## Search over biaxial strain in the (11-20) plane for a target density of TaNbCo3Cu3 (P-6m2)

The biaxial strain in the (11-20) plane giving a density of 10.51 g/cm³ ± 0.03 g/cm³ for TaNbCo3Cu3 (P-6m2) is sought. Runs are made with MACE-MPA-0 in MACE. No settings other than -1.2, 0, +1.2 and +2.4 % can be run.

Starting at −1.2 %, a value of 10.70 g/cm³ is found. The value so far is too high. Since stretching a crystal usually lowers its density, the next setting was taken on the side this indicates: 0 %, which gave 10.57 g/cm³. Not far enough yet. The next run is at +2.4 %: 10.28 g/cm³. Since the target falls between the values at 0 % and +2.4 %, a run at +1.2 % follows. Result: 10.43 g/cm³. No setting meets the tolerance. The target of 10.51 g/cm³ lies between the results for 0 % and +1.2 %, which are neighbouring settings, but neither result is close enough. The closest is 0 %, with 10.57 g/cm³. A straight line between the two results reaches the target at about +0.5 %.